This section describes a search among 10 crystals of four elements for an effective electron mass of 0.534 mₑ, with a tolerance of 0.020 mₑ. Calculations are performed with PBEsol in Quantum ESPRESSO, one candidate at a time. The following table lists the band gap of every candidate, as known from earlier calculations.

| candidate | band gap (eV) |
|---|---|
| CdPb4Te4S (R3m) | 0.4 |
| YSc3In2N6 (Amm2) | 0.8 |
| GaH3NF3 (Aem2) | 5.4 |
| Y3Al2InN6 (P31m) | 1.2 |
| PbSbAsO6 (P312) | 1.9 |
| BaSrBrN (R3m) | 1.5 |
| BaSc2Si2O8 (P-3) | 4.6 |
| RbLiTa2O6 (R3m) | 2.6 |
| Al2InAs2P (I-4m2) | 1.2 |
| ScAl2BiO6 (P-3m1) | 1.9 |

For crystals of four elements, it is known from earlier results that a larger band gap is mostly accompanied by a larger effective electron mass. This trend is used to select the next candidate.

The first candidate is Al2InAs2P, for which an effective electron mass of 0.106 mₑ is obtained. This result is below the target, so a crystal with a larger band gap is taken next: GaH3NF3, whose band gap is 5.4 eV. It gives 0.542 mₑ. This is within the tolerance around the target of 0.534 mₑ, so this crystal is the one sought. The search is ended after two runs.